Task: find the biaxial strain in the (001) plane at which Sr3HfMn2O9 (P4/mmm) has a mean nearest-neighbour distance of 2.0661 Å (tolerance 0.0020 Å). Method: r2SCAN, in VASP. Given: calculations can be carried out at -2.25, -1.5, -0.75 and 0 % and at no intermediate or further setting.

The first run is at -1.5 % and gives 2.0563 Å.

The value is too low. Given that stretching a crystal usually moves its atoms apart, the appropriate next setting is 0 %. The run with 0 % gives 2.0786 Å.

Estimate (straight line, last two runs): -0.84 %. Available setting closest to it: -0.75 %, with 2.0666 Å.

That meets the target of 2.0661 Å within the tolerance, so no further run is needed.